Runs with LDA in Quantum ESPRESSO 7.5 are used to determine the pressure at which TiC (rock salt) has a maximum zone-centre phonon frequency without LO shift of 571.8 cm⁻¹, within 3.0 cm⁻¹. Results can only be obtained for 0, 4, 8 and 12 GPa.

The initial calculation, at 0 GPa, returns 552.4 cm⁻¹.

With the first result too low at an end of the range, only one side of the settings was left to try. Setting 4 GPa came next and yielded 566.4 cm⁻¹.

Continuing in the same direction, the next run at 8 GPa gives 579.6 cm⁻¹.

No available setting reaches 571.8 cm⁻¹ within the tolerance. The adjacent settings 4 GPa and 8 GPa give results on either side of it. Setting 4 GPa is the closer, with 566.4 cm⁻¹, and a linear estimate between the two gives about 5.6 GPa.